Finding the biaxial strain in the (001) plane that gives Zr2Ni (I4/mcm) a chosen volume per atom

We want to find the biaxial strain in the (001) plane at which Zr2Ni (I4/mcm) has a volume per atom of 18.08 Å³, within 0.02 Å³. To find it, we use calculations with EAM, carried out in LAMMPS 22 Jul 2025. Calculations are available only at the following settings: 0, +1, +2 and +3 %.

The search begins at 0 %, where the result is 17.78 Å³. The value so far is too low. Since stretching a crystal usually gives it more volume, the next setting should lie on the side this indicates, so we try +1 %. It gives 17.93 Å³. A linear estimate from the last two runs puts the target at about +2.0 %. The nearest setting we can use is +2 %, and it gives 18.08 Å³. The result lies within the tolerance, so no further runs are needed.